Dependence of the lattice parameter a of SrTiGa2Pt2 (Imm2) on pressure

Calculations with PBE in VASP serve to find the pressure that brings the lattice parameter a of SrTiGa2Pt2 (Imm2) to 3.7960 Å, to within 0.0007 Å. Calculations are available only at 0, 0.5, 1 and 2 GPa, so the answer must be chosen from these settings.

Starting at 2 GPa gives 3.8051 Å. The opening run, at the outermost setting, returned a value that is too high. The remaining candidates all lie on one side of it, so 0.5 GPa follows, with a result of 3.7929 Å.

A linear estimate places the target at about 0.88 GPa. At 1 GPa, the nearest available setting, the result is 3.7958 Å. This agrees with the target of 3.7960 Å within the tolerance, so the search ends after three runs.